We search 16 point defects in crystals that contain silicon for one with a maximum gap near the Fermi level of 3.415 eV within 0.200 eV, calculating the maximum gap near the Fermi level with r2SCAN+D3(BJ)-ATM in the unnamed code for one candidate at a time. For each candidate, the distance to the site's neighbours is known from earlier calculations and appears in the table below.

```
candidate	crystal structure	defect	mean distance to neighbours (Å)
SrSiO3	cubic perovskite	Ag-doped, cell of 40 atoms	2.59
SiN2	Pa-3	W-doped, cell of 48 atoms	2.04
CdSiP2	I-42d	25% Zn	2.41
SiC	P6_3mc	Al-doped, cell of 48 atoms	1.97
Bi2SiO5	Cmc2_1	Sb-doped, cell of 32 atoms	1.96
Zn2Si2As3P	C2	Ga-doped, cell of 48 atoms	2.40
SiO2	P4_2/mnm	Zn-doped, cell of 24 atoms	1.93
SrCu2SiS4	I-42m	Sb-doped, cell of 32 atoms	2.48
CuAgHgSiSe4	I-4	Cd-doped, cell of 32 atoms	2.68
MgCu2SiS4	Pmn2_1	B-doped, cell of 32 atoms	1.94
ZnSiO3	R-3	12.5% Sn	2.02
ZnCu2SiSe4	I-4	Ga-doped, cell of 32 atoms	2.55
Si7SnC8	F-43m	3.12% As	2.25
ZnCu2SiTe4	I-42m	S-doped, cell of 32 atoms	2.31
Si3N4	P31c	Au-doped, cell of 28 atoms	2.08
InSiTe3	P-31m	Bi-doped, cell of 30 atoms	2.66
```

Earlier results for point defects in crystals that contain silicon show that those with a larger distance to the site's neighbours mostly have a smaller maximum gap near the Fermi level, and this trend guides the choice among the candidates. For Cd-doped CuAgHgSiSe4, the first candidate, we obtain a maximum gap near the Fermi level of 0.277 eV. The value falls short of the target, and we choose Au-doped Si3N4, whose distance to the site's neighbours is smaller at 2.08 Å. It gives 2.139 eV. Since the result is too low, the next candidate has a smaller distance to the site's neighbours. For Zn-doped SiO2 (1.93 Å), we obtain 6.308 eV. The last two results place the target at a distance to the site's neighbours of about 2.03 Å on a straight line. Nearest among the remaining crystals is ZnSiO3 with 12.5% Sn (2.02 Å), which gave 4.184 eV. A linear estimate from the last two points suggests a distance to the site's neighbours near 2.05 Å. The closest remaining candidate is W-doped SiN2, at 2.04 Å, giving 2.206 eV. Search terminated without result. From the results so far and the search rule, the sought crystal should have a distance to the site's neighbours between 2.02 Å and 2.04 Å. None of the untried candidates falls in this interval. Closest value obtained: 4.184 eV, for ZnSiO3 with 12.5% Sn.